# Selection among crystals that contain magnesium by minimum direct gap

Problem: from 9 crystals that contain magnesium, find a crystal with a minimum direct gap of 3.64 eV (tolerance 0.10 eV). The minimum direct gap is computed with r2SCANh in VASP for one candidate at a time. All calculations used structures previously relaxed with HSE06. The mean atomic mass of each candidate is already known and listed below.

| candidate | structure | mean atomic mass (u) |
|---|---|---|
| MgSnAsP | I2_12_12_1 | 62 |
| MgBe2As2 | P-3m1 | 38 |
| Mg2C3 | Pnnm | 17 |
| MgZn2CdS4 | I-42m | 49 |
| MgBe2N2 | P-3m1 | 14 |
| MgSnBiP | I2_12_12_1 | 96 |
| MgSnSbP | I2_12_12_1 | 74 |
| MgBe2P2 | P-3m1 | 21 |
| MgPbP2 | I-42d | 73 |

For crystals that contain magnesium, earlier results suggest that a higher mean atomic mass usually comes with a smaller minimum direct gap, so the choice follows that trend.

The first candidate is MgSnSbP. Its minimum direct gap comes out as 1.25 eV. The value is too low. Moving to a lower mean atomic mass, we calculate MgZn2CdS4, whose mean atomic mass is 49 u, and obtain 3.21 eV. Joining the last two results by a straight line gives a mean atomic mass of about 44 u for the target. Among those left, MgBe2As2 is closest, at 38 u, and it gives 3.43 eV. Linear estimate from the last two results: the target should lie at a mean atomic mass near 28 u. The closest remaining candidate is MgBe2P2, with 21 u. Its result is 3.67 eV. This matches the target of 3.64 eV within the tolerance. The crystal sought has been found.